Among 9 crystals of space group C2 that contain tellurium, one with a longitudinal speed of sound of 3.48 km/s to within 0.03 km/s was sought. Candidates were calculated one at a time with PET-MAD-S 1.6+D3(BJ) in UPET. Earlier calculations provide the volume per atom of each candidate, as given in the table below.

| candidate | volume per atom (Å³) |
|---|---|
| ZnCd2Te3 | 32.16 |
| Cd2CuAg3Ge2Te8 | 30.76 |
| Cd2Cu3AgGe2Te8 | 28.98 |
| Mg2CdHg3Te6 | 34.16 |
| In2Ag2TeSe3 | 28.82 |
| Mg2Cd3HgTe6 | 34.05 |
| Zn2Cd4Te3S3 | 27.29 |
| Al2Ag2TeSe3 | 25.57 |
| Zn2Cd4TeS5 | 24.28 |

In earlier results for crystals of space group C2 that contain tellurium, a larger volume per atom usually came with a lower longitudinal speed of sound. Candidates were selected with this in mind.

The search opens with ZnCd2Te3, whose longitudinal speed of sound comes out at 3.32 km/s. Below target. Next is Cd2CuAg3Ge2Te8, chosen for its smaller volume per atom (30.76 Å³), with the result 3.29 km/s. Against the expectation from the volume per atom, Cd2CuAg3Ge2Te8 moves the result away from the target, showing that other factors matter as well. Since the value is below the target, the next choice is Cd2Cu3AgGe2Te8, whose volume per atom is smaller at 28.98 Å³. The result is 3.49 km/s. Hence this crystal is the one being looked for, and no further candidates need to be examined.